### The biaxial strain in the (001) plane required for a target volume per atom of La2Al2InSb (Imm2)

At which biaxial strain in the (001) plane does the volume per atom of La2Al2InSb (Imm2) reach 26.623 Å³, within 0.040 Å³? PET-OMat-S calculations in UPET answer this. Calculations are available only at the following settings: -3, -2, -1 and 0 %.

The run at 0 % comes first and gives 27.185 Å³.

The value so far is too high. Since stretching a crystal usually gives it more volume, the next run uses −2 %, which gives 26.638 Å³. The value falls inside the tolerance around the target, 26.623 Å³, and the search ends.